Screening crystals of space group Fm-3m by mean nearest-neighbour distance

This exercise looks for a mean nearest-neighbour distance of 2.208 Å, within 0.020 Å, among 10 crystals of space group Fm-3m. Candidates are run one after the other with r2SCAN in GPAW 26.7.0. The mean atomic mass needs no new calculation. Its values for all candidates are:

| candidate | mean atomic mass (u) |
|---|---|
| Cs3BiBr6 | 108.7 |
| Ca2TaBiO6 | 56.6 |
| Li2PtCl6 | 46.9 |
| KYSn2O6 | 46.1 |
| Ba2MgTeO6 | 52.3 |
| Na3GaF6 | 25.3 |
| Cs2SiF6 | 45.3 |
| Rb2NbSbO6 | 48.2 |
| Rb2InCuF6 | 46.3 |
| Na3ScF6 | 22.8 |

Earlier results for crystals of space group Fm-3m show that those with a higher mean atomic mass mostly have a larger mean nearest-neighbour distance. This guides the choice of the next candidate.

1. Starting with Cs2SiF6, we get 2.037 Å.
2. Since the value is below the target, the next choice is Ca2TaBiO6, whose mean atomic mass is higher at 56.6 u. The result is 2.200 Å.

This crystal is the one that was looked for, and the search ends.